**Lattice parameter c of Al3Ga4As6P (R3m) as a function of pressure**

Task: find the pressure at which Al3Ga4As6P (R3m) has a lattice parameter c of 67.6102 Å, give or take 0.0800 Å. Each run uses PBE+D4 in CP2K. Calculations can be run at 0, 1.5, 3 and 6 GPa, and at no other setting.

The first run is at 0 GPa. It gives 68.4539 Å. So far the value is too high. Since pressure usually shortens the lattice parameters, the search moves to 3 GPa. The result is 67.6024 Å. The target is met, so the search finishes. If the runs are interpolated, exactly 67.6102 Å falls at about 2.97 GPa.